**Which pressure gives Sc2Sn2O7 (Fd-3m) the required mean nearest-neighbour distance**

The task is to find the pressure at which the mean nearest-neighbour distance of Sc2Sn2O7 (Fd-3m) reaches 2.085 Å, within 0.002 Å. PET-OMat-S calculations in UPET provide the answer. The available runs cover 0, 3, 6 and 12 GPa and no settings in between.

The search begins at 0 GPa, which gives 2.101 Å.

The current result is too high, and pressure usually brings the atoms closer together. The search therefore tries 6 GPa next and obtains 2.082 Å.

With the target bracketed by 0 GPa and 6 GPa, the next setting is 3 GPa. It returns 2.091 Å.

The available settings do not include one that hits the target. Settings 3 GPa and 6 GPa are adjacent and their results enclose 2.085 Å, but both miss the tolerance. Setting 6 GPa gives the closer value, 2.082 Å. A straight line through the two results crosses the target at about 5.0 GPa.

The table below gives the full sequence of runs, in the order in which we made them.

```
pressure (GPa)  mean nearest-neighbour distance (Å)
0                                             2.101
6                                             2.082
3                                             2.091
```